A screen of sheets that contain niobium for a chosen work function

Among 8 sheets that contain niobium, the workflow searches for one with a work function of 5.95 eV within 0.02 eV. The work function is obtained from PBE+D3(BJ) calculations in the unnamed plane-wave code, one candidate at a time.

The following table gives the mean nearest-neighbour distance of the candidates, as obtained in earlier calculations.

| candidate | form | mean nearest-neighbour distance (Å) |
|---|---|---|
| NbSe2 | 4 layers | 2.60 |
| NbSbS4 | 3 layers | 2.48 |
| NbO2 | 3 layers | 2.08 |
| NbSnSe2S2 | 2 layers | 2.53 |
| NbWMo2S8 | single layer | 2.41 |
| NbMoSe4 | single layer | 2.55 |
| ScNb2InSe4S4 | 2 layers | 2.51 |
| NbFeSe4 | single layer | 2.44 |

Previous results for sheets that contain niobium point to a common trend, in which candidates with a larger mean nearest-neighbour distance mostly have a smaller work function. This trend is used to pick the next candidate. For the first candidate, ScNb2InSe4S4, the calculation gives 5.56 eV. Since the value is too low, a candidate with a smaller mean nearest-neighbour distance is chosen next. This is NbWMo2S8, whose mean nearest-neighbour distance is 2.41 Å, and its result is 5.81 eV. The result is below the target. The search therefore moves to a crystal with a smaller mean nearest-neighbour distance, NbO2 (2.08 Å), which gives 7.05 eV. The search over three runs did not find the crystal it was looking for. Based on the guiding rule and the values obtained, its mean nearest-neighbour distance should lie between 2.08 Å and 2.41 Å. No untried candidate falls in this window. The value closest to the aim was 5.81 eV, for NbWMo2S8.